The density of ZnIn2SnO6 (P-6m2) as a function of pressure

This section follows a search for the pressure at which the density of ZnIn2SnO6 (P-6m2) equals 6.502 g/cm³ within 0.010 g/cm³, using PBE in GPAW 26.7.0. The calculations can only be run at the following settings: 0, 1.5, 3 and 4.5 GPa.

The first run, at 0 GPa, gives 6.434 g/cm³. As pressure raises the density, and the present value is too low, the search moves towards 3 GPa. With this setting we obtain 6.570 g/cm³.

Drawing a straight line through the last two results, we expect the target near 1.5 GPa. We run the closest available setting, 1.5 GPa, and obtain 6.503 g/cm³. With this value inside the tolerance, the search is complete after three runs.